Which of 10 crystals that contain oxygen has a band gap of 4.3 eV, within 0.1 eV? The band gap was calculated with LDA in VASP 6.6.1, one candidate at a time.

Below, each candidate is listed with its formation energy as found in earlier calculations.

<table>
<tr><th>candidate</th><th>structure</th><th>formation energy (eV/atom)</th></tr>
<tr><td>BaSr5O6</td><td>P-62m</td><td>-3.0134</td></tr>
<tr><td>Al2CdSnO6</td><td>P-6m2</td><td>-1.9489</td></tr>
<tr><td>TiWO4</td><td>I-4m2</td><td>-2.8047</td></tr>
<tr><td>V2MnInO8</td><td>C2/m</td><td>-2.3099</td></tr>
<tr><td>La2AlGaO6</td><td>P4/mmm</td><td>-3.4215</td></tr>
<tr><td>BaCaHfTiO6</td><td>I-4</td><td>-3.6334</td></tr>
<tr><td>ReO3</td><td>P6_322</td><td>-1.8823</td></tr>
<tr><td>HfO2</td><td>I4_1/amd</td><td>-3.9478</td></tr>
<tr><td>Ca2ZnO3</td><td>P-3m1</td><td>-2.7868</td></tr>
<tr><td>Sr2ZrHfO6</td><td>Amm2</td><td>-3.7172</td></tr>
</table>

The choice is guided by earlier results for crystals that contain oxygen. In these, crystals with a higher formation energy mostly have a smaller band gap.

The first candidate is Al2CdSnO6, whose band gap comes out at 0.0 eV. The result lies below the target. We therefore moved to a lower formation energy and tried BaCaHfTiO6 (-3.6334 eV/atom), which gives 2.7 eV. Since the value is too low, the next candidate should have a lower formation energy. That is HfO2, at -3.9478 eV/atom, and it yields 4.3 eV. The search is finished: this is the crystal that was sought, found after three runs.